To settle which strain along [010] under uniaxial stress yields a volume per atom of 14.43 Å³ for Sr4RhSbO8 (C2/m), within 0.01 Å³, a series of PET-MAD-S 1.6 calculations was run in UPET. Runs are available at 0, +0.75, +1.5 and +2.25 % and at no other settings.

The search begins at 0 %, where the result is 14.30 Å³. It is known that stretching a crystal usually gives it more volume. Since the value found so far is too low, the search shifts accordingly to +0.75 %, where the result is 14.37 Å³. On a linear estimate, the target lies at about +1.39 %. The nearest setting that can be used is +1.5 %, and it gives 14.44 Å³. That falls inside the tolerance, which brings the search to a close.

Here is the full set of runs, in the order in which they were performed.

```json
[
  {"strain (%)": 0, "volume per atom (Å³)": 14.30},
  {"strain (%)": 0.75, "volume per atom (Å³)": 14.37},
  {"strain (%)": 1.5, "volume per atom (Å³)": 14.44}
]
```